Finding the biaxial strain in the (111) plane at which TiRuTe (half-Heusler) reaches a target density

Using VASP 6.6.1 with r2SCAN, we search for the biaxial strain in the (111) plane that gives TiRuTe (half-Heusler) a density of 7.70 g/cm³, accepting any result within 0.02 g/cm³ of this value. Runs are available at 0, +1.5, +3 and +4.5 % and at no other setting.

We begin at 0 %, where the calculation yields 8.07 g/cm³. As the current result is too high and stretching a crystal usually lowers its density, the search continues on the side this indicates, with +1.5 %. That run gives 7.95 g/cm³. The linear estimate from the last two runs places the target at roughly +4.6 %, so the next run is made at +4.5 %, the nearest setting available. It gives 7.71 g/cm³. Since this falls inside the tolerance, the search ends, after three runs in total.